We search 12 crystals that contain arsenic for one with a maximum zone-centre phonon frequency without LO shift of 124.22 cm⁻¹, within 10.00 cm⁻¹, and calculate each candidate in turn with r2SCAN in VASP.

The known mean atomic mass of every candidate appears in the following table.

```
candidate,structure,mean atomic mass (u)
LaAs,rock salt,106.9
AlIn2SbAs2,Imm2,88.0
AlBAs2,P-3m1,46.9
GaBAs2,R3m,57.6
SrIn2As2,P6_3/mmc,93.4
SrSn2As2,R-3m,95.0
AlGa2InAs4,P-4m2,72.6
Al4AsP3,Amm2,34.5
GaAlAs2,I-42d,61.6
Al4GaAsP4,R3m,37.6
Ga2InSbAs2,I-4m2,87.6
GaAlAs2,R3m,61.6
```

For crystals that contain arsenic, earlier results link a higher mean atomic mass to a lower maximum zone-centre phonon frequency without LO shift in most cases, and we pick candidates accordingly.

First comes GaAlAs2 (I-42d), with a result of 366.73 cm⁻¹. This is too high, so we move to a crystal with a higher mean atomic mass: LaAs, with 106.9 u. It gives 120.79 cm⁻¹. So this crystal is the one we look for, found after two runs.